Which of 14 crystals of space group P3m1 has a minimum optical phonon frequency of 39.37 cm⁻¹, within 3.00 cm⁻¹? We calculate the minimum optical phonon frequency of one candidate at a time with PBE in VASP. The following table collects the bulk modulus of each candidate, as known from earlier calculations.

```
candidate   bulk modulus (GPa)
AlGa3SbAs3                55.4
Be3HgS4                   76.4
CuAgBr2                   33.0
YScGaN3                  180.3
ScAlInN3                 197.2
TiAlCu                   104.8
SrAlCdSi2                 50.8
Zn2Be2SeS3                74.0
Si4SnC5                  187.7
MgZn2HgS4                 60.0
HgSiPN                    87.2
ScInPN                    86.6
Al3As2P                   72.1
Mg3TeSeS                  42.9
```

Earlier results for crystals of space group P3m1 show that those with a higher bulk modulus mostly have a higher minimum optical phonon frequency as well. This trend guides the choice of candidates.

For TiAlCu, the first candidate, the calculation returns 82.68 cm⁻¹. To bring the value down, we try CuAgBr2, with a bulk modulus of 33.0 GPa, which is lower. It returns 24.92 cm⁻¹. Drawing a straight line through the latest two points, we expect the target at a bulk modulus of about 51.0 GPa. SrAlCdSi2, with 50.8 GPa, is the nearest choice and returns 72.38 cm⁻¹. On a straight line, the target sits at a bulk modulus around 38.4 GPa. We pick Mg3TeSeS, whose bulk modulus of 42.9 GPa comes closest, and obtain 40.46 cm⁻¹. After four runs, Mg3TeSeS delivers 40.46 cm⁻¹ and meets the target.